Which biaxial strain in its plane gives WSe2 (single layer) the wanted maximum zone-centre phonon frequency without LO shift

The task was to set the biaxial strain in its plane so that WSe2 (single layer) had a maximum zone-centre phonon frequency without LO shift of 295.61 cm⁻¹, within 0.50 cm⁻¹. Calculations with PBE in VASP answered it. We could run the calculations at 0, +1, +2 and +3 % and at no other settings.

At 0 %, the first run gave 298.50 cm⁻¹. The first run sat at the edge of the available settings, and its value came out too high. That left one side to search. +2 % came next and gave 292.40 cm⁻¹. We drew a straight line through the last two results. It hit the target near +0.9 %. We ran the closest setting, +1 %, and got 295.56 cm⁻¹. The target was 295.61 cm⁻¹, and this result fell within the tolerance. The search ended.